The task is to find, among 14 crystals that contain yttrium, one whose effective electron mass equals 0.49 mₑ within 0.03 mₑ. Each candidate is calculated in turn with FLEUR at the PW91 level. Structural relaxation was carried out in advance with PBE.

In the following table, the band gap known from earlier calculations is shown for each candidate.

| candidate | band gap (eV) |
|---|---|
| YScAl2N4 (Pmm2) | 0.9 |
| Y2ScInN4 (C2/m) | 1.0 |
| Y2Sc2InN5 (R3m) | 0.6 |
| YBe2N2Cl (P-6m2) | 1.1 |
| YScGaN3 (P3m1) | 0.9 |
| Y3C2I (P-3m1) | 0.4 |
| YNbO4 (Cmmm) | 2.3 |
| YScInN3 (P3m1) | 1.2 |
| Y2Sc4AlInN8 (P-1) | 0.7 |
| Y2GaInN4 (P-42m) | 0.5 |
| YScAlN3 (P3m1) | 0.4 |
| YSc2InN4 (R3m) | 0.8 |
| YGaO3 (R-3c) | 3.7 |
| YIn2N3 (P-3m1) | 0.8 |

For crystals that contain yttrium, a larger effective electron mass has mostly been found together with a larger band gap in earlier results, and candidates are chosen on this basis.

Starting with Y2Sc4AlInN8, the result is 0.35 mₑ. Too low a value calls for a larger band gap, and YScInN3, with 1.2 eV, is calculated next, yielding 0.48 mₑ. The search is ended here, since this crystal is the one sought. It was found after two runs.